At what pressure does ScSb (rock salt) have a density of 5.649 g/cm³, to within 0.020 g/cm³? I find out with calculations in the unnamed code, using r2SCAN. For this question I am restricted to runs at 0, 1.5, 3 and 6 GPa.

At 0 GPa the result is 5.440 g/cm³.

I next try 1.5 GPa, because the current value is too low and pressure raises the density. The run gives 5.552 g/cm³.

A linear estimate from the last two runs puts the target near 2.8 GPa. I run at 3 GPa, the closest available setting, and get 5.658 g/cm³.

With this value inside the tolerance, the search is complete after three runs.

The following table collects the runs I have described, kept in the order I ran them.

| pressure (GPa) | density (g/cm³) |
|---|---|
| 0 | 5.440 |
| 1.5 | 5.552 |
| 3 | 5.658 |